For La2CoAuSb4 (P-4m2), the biaxial strain in the (001) plane is varied until the mean nearest-neighbour distance comes within 0.0020 Å of 2.9020 Å, with each setting calculated in VASP 6.6.1 at the LDA level. Runs are possible at the following settings only: -1.5, -0.75, 0, +0.75 and +1.5 %.

The first run is made at 0 % and gives 2.9134 Å.

The next setting is −1.5 %, since the value so far is too high and stretching a crystal usually moves its atoms apart. The run with −1.5 % returns 2.8914 Å.

From a linear estimate based on the last two results, the target is expected near −0.78 %. The closest setting that can be used is −0.75 %, where 2.9023 Å is obtained.

This is within the tolerance around the target of 2.9020 Å, and the search is ended after three runs.